## Tuning the minimum direct gap of Sc2Ge2Te5 (P-3m1) by biaxial strain in the (0001) plane

Target: a minimum direct gap of 1.01 eV for Sc2Ge2Te5 (P-3m1), within 0.01 eV. The setting varied is biaxial strain in the (0001) plane, and the minimum direct gap is calculated with GLLB-SC using GPAW 26.7.0. Relaxation of the crystal structures had been carried out with rev-vdW-DF2 beforehand. Only the following settings can be checked: 0, +1.5, +3 and +4.5 %.

First, at 0 %: 1.21 eV. Too high at the extreme setting means every candidate left lies on one side of it. The next run uses +1.5 % and returns 1.19 eV. The trend is right but the step was too small, so +4.5 % was tried next, giving 1.01 eV. That is within tolerance of the target, so the search stops here.

Run log, in chronological order:

| strain (%) | minimum direct gap (eV) |
|---|---|
| 0 | 1.21 |
| 1.5 | 1.19 |
| 4.5 | 1.01 |